# A target Debye temperature: choosing among crystals that contain tantalum

To find which of 10 crystals that contain tantalum has a Debye temperature of 292 K, within 8 K, we run PET-OMat-S calculations in UPET on one candidate at a time. Each candidate's mean atomic mass is already available:

```
candidate	structure	mean atomic mass (u)
TaWCN	P4/mmm	97.7
Ta5NbC2N4	Imm2	89.8
TiTaN	P3m1	80.9
Ta2W3MoC6	Cm	90.1
Ta4As3P	C2	122.4
HfTaW2Si4	Pm	104.9
Zr2HfTaNb2N6	P3m1	67.6
Ta2WMoC4	Amm2	86.2
HfTaGa4	Pmmm	106.4
TaAlCoIr	P4mm	114.8
```

For crystals that contain tantalum, earlier results suggest that the Debye temperature is mostly lower when the mean atomic mass is higher. We let this guide the search.

The first candidate is TiTaN, with a Debye temperature of 444 K.

The result is above the target, so we move to a higher mean atomic mass. The crystal HfTaGa4, at 106.4 u, gives 295 K.

That matches 292 K closely enough, and we have found our crystal.